We want to find the biaxial strain in the (001) plane at which the volume per atom of Ta2Si3C5 (I-4m2) reaches 11.927 Å³, within 0.010 Å³. To answer this, we run PET-OMAD-S calculations in UPET 0.3.1. The settings open to us are limited to -0.8, 0, +0.8 and +1.6 %, so only these can be considered.

The first run, at 0 %, gives 11.830 Å³. We know that stretching a crystal usually gives it more volume. With the current value too low, this points to +1.6 % as the next setting, and the run there gives 12.025 Å³. A linear estimate from the last two runs points to about +0.80 %. The nearest setting we can use is +0.8 %, and it gives 11.929 Å³. This meets the target: at +0.8 % the value is 11.929 Å³, against the target of 11.927 Å³. The search took three runs.